Calculations with PBE, run in GPAW, were used to find the biaxial strain in the (0001) plane that brings the strain normal to the plane of Hg2AsF (P-6m2) to −0.7 %, allowing a deviation of 0.1 %. Calculations for this entry are available only at -1.5, -0.75, +0.75 and +1.5 %.

The first run, at +0.75 %, gives −0.3 %.

Given that a crystal that is stretched in a plane usually gets thinner across it, a result that is too high calls for a move toward +1.5 %. The run there gives −0.7 %. The target of −0.7 % is met at +1.5 %, where the value is −0.7 %, after two runs in total.